**Using the strain along [010] under uniaxial stress to reach a given volume per atom for BiSBr (Pnma)**

At what strain along [010] under uniaxial stress does the volume per atom of BiSBr (Pnma) reach 26.94 Å³, to within 0.01 Å³? We answer this with calculations using PET-OMat-S+D3(BJ) in UPET 0.3.1. Calculations are possible at 0, +0.75, +1.5 and +2.25 %, but not at any setting in between.

Starting at 0 %, we obtain 26.84 Å³.

At this stage the value is too low. We know that stretching a crystal usually gives it more volume, so we move to +0.75 % and obtain 26.90 Å³.

A linear estimate from the last two runs puts the target at about +1.25 %. The nearest setting we can use is +1.5 %, giving 26.94 Å³.

The target of 26.94 Å³ is met within the tolerance, and the search ends here.

The table below lists every run described above, in the order in which they were carried out.

```
strain (%),volume per atom (Å³)
0,26.84
0.75,26.90
1.5,26.94
```